Adjustment of biaxial strain in the (0001) plane to meet an in-plane stress specification for Ag3Sb (P-6m2)

To find the biaxial strain in the (0001) plane that brings the in-plane stress of Ag3Sb (P-6m2) to 1.5 GPa (within 0.2 GPa), a series of PET-MAD-S 1.6 calculations was run in UPET. Only the following settings can be checked: -2, -1, +1 and +2 %.

Run 1 was made at −1 % and gave −1.2 GPa.

At this stage the value is too low. Given that more stretching needs more tensile stress, +2 % is the setting to try. It returns 1.6 GPa.

That is within tolerance of the target, so the search stops here.

For reference, interpolation gives about +1.89 % as the setting for exactly 1.5 GPa.